Using PET-OMAD-S in UPET, candidates from 9 crystals that contain boron are calculated in turn to find a volume per atom of 14.2 Å³, within 0.4 Å³.

For guidance, the known mean atomic mass of all candidates:

```
candidate  structure  mean atomic mass (u)
Ga3B2Sb5         R3m                  84.0
GaBSbAs         P3m1                  69.3
LuYIr6B4      P6/mmm                 121.7
Sc3Al2BN6       P3m1                  23.6
Ta4B3            R3m                 108.0
Ti2NbB6         R-3m                  28.2
B8P7N           P3m1                  19.8
Al2B2SbN3       Amm2                  29.9
ScGa2B3P6       P3m1                  33.6
```

In crystals that contain boron, mean atomic mass is a useful guide, since earlier results mostly pair a higher mean atomic mass with a larger volume per atom. Ti2NbB6 is calculated first and gives 8.6 Å³. That is below the target, so the next candidate should have a higher mean atomic mass: Ga3B2Sb5, whose mean atomic mass is 84.0 u. It gives 23.9 Å³. The value lies above the target. A lower mean atomic mass is called for, and Al2B2SbN3, at 29.9 u, gives 14.2 Å³. That meets the target of 14.2 Å³: Al2B2SbN3 gives 14.2 Å³.